Question: at which pressure does the mean nearest-neighbour distance of TiAlW (P-6m2) reach 2.597 Å, within 0.002 Å? Calculations with r2SCAN in the unnamed plane-wave code answer it. Runs can be made only at 0, 2.5, 5 and 7.5 GPa. Settings in between cannot be run.

The first run is at 2.5 GPa. It gives 2.620 Å. Because pressure usually brings the atoms closer together and the current value is too high, the next setting to try is 5 GPa. This yields 2.608 Å. Draw a straight line through the last two results. It meets the target at roughly 7.3 GPa. Next run: 7.5 GPa, giving 2.597 Å. The result is close enough to the target 2.597 Å. No further run is needed.